For PbTiO3 (P4mm), the strain along [001] under uniaxial stress is varied until the calculated minimum direct gap equals 3.40 eV within 0.02 eV. All runs use GLLB-SC in GPAW. Structural relaxation was carried out in advance with PBEsol, not with the method used for the values reported here. Only the following settings can be evaluated: -4.5, -3, -1.5 and 0 %.

The search begins at 0 %, which gives 3.79 eV. The opening run was placed at the end of the range and returned a value above the target. This leaves candidate settings on one side only. The run at −3 % follows and yields 3.54 eV. Drawing a straight line through the two most recent results gives an estimate of about −4.7 %. At −4.5 %, the nearest setting available, the value is 3.40 eV. The result is close enough to the target, and the search stops after three runs.